The task is to determine the pressure that brings the mean nearest-neighbour distance of CrNiAs2Se6 (C2) to 2.407 Å ± 0.002 Å, by calculations with rev-vdW-DF2 in VASP 6.6.1. Results can be obtained at 0, 2, 4 and 8 GPa, but not at intermediate settings.

The first run, at 0 GPa, gives 2.455 Å. It is established that pressure usually brings the atoms closer together. With the value so far too high, the search continues at 2 GPa. The result is 2.443 Å. By a linear estimate from the two most recent runs, the target lies at about 8.0 GPa. At 8 GPa, the nearest available setting, the result is 2.408 Å. This is within the tolerance, and the search ends.